Tuning the volume per atom of ScFe5 (P6/mmm) by pressure

To see at which pressure ScFe5 (P6/mmm) attains a volume per atom of 12.916 Å³, within 0.030 Å³, we run a sequence of calculations with SevenNet-l3i5 in SevenNet 0.13.0. We should keep in mind that runs can only be made at the following settings: 0, 2, 4 and 6 GPa.

The first run, at 0 GPa, gives 13.294 Å³.

The value so far is too high. Since pressure lowers the volume per atom, the next setting should lie on the side this indicates, and so we take 4 GPa, which gives 12.936 Å³. That meets the tolerance, and we can stop after two runs.